At which biaxial strain in the (110) plane does Fe6CoPt (P4/mmm) have a volume per atom of 12.340 Å³? We accept a deviation of 0.020 Å³. The calculations use MACE-MPA-0 in MACE. Only the settings -3, -1.5, 0, +1.5 and +3 % can be used for the runs.

The first run is at 0 %. It gives 12.438 Å³. The current value is too high. Because stretching a crystal usually gives it more volume, the next setting is -1.5 %. This run gives 12.331 Å³. We are close enough to 12.340 Å³ now, so we stop. In total we made two runs. Between the runs, interpolation gives exactly 12.340 Å³ at about -1.37 %.